For a set of 9 crystals that contain tin, a candidate with a maximum zone-centre phonon frequency without LO shift of 191 cm⁻¹, within 20 cm⁻¹, was sought. The calculations were performed with UPET 0.3.1 and PET-OMat-S, one candidate at a time. The candidates are listed below together with their known mean atomic mass.

| candidate | mean atomic mass (u) |
|---|---|
| TiV3SnC3 (P3m1) | 44.4 |
| Sn2Pb3Te4Se (R3m) | 144.8 |
| CuAu2Sn (P3m1) | 144.0 |
| CdSnS2 (R-3m) | 73.8 |
| Ge2Sn5C3 (Imm2) | 77.5 |
| TaSi5SnC5 (P3m1) | 41.7 |
| Si5GeSn2 (Cmm2) | 56.3 |
| Al13Co2Sn (Amm2) | 36.7 |
| Pt3Sn (Cu3Au type) | 176.0 |

The choice of the next candidate was based on earlier results for crystals that contain tin, according to which a higher mean atomic mass is mostly accompanied by a lower maximum zone-centre phonon frequency without LO shift. A value of 364 cm⁻¹ was obtained for the first candidate, Al13Co2Sn. The value being above the target, the next candidate was Ge2Sn5C3, which has a higher mean atomic mass (77.5 u). It gave 561 cm⁻¹. The result for Ge2Sn5C3 moved away from the target, contrary to the rule of thumb, which indicates that the mean atomic mass is not the only factor. The search was nevertheless continued. As the value was too high, CuAu2Sn was taken next because of its higher mean atomic mass of 144.0 u. A value of 193 cm⁻¹ was obtained. Since this result lies within the tolerance, the search was concluded with this crystal.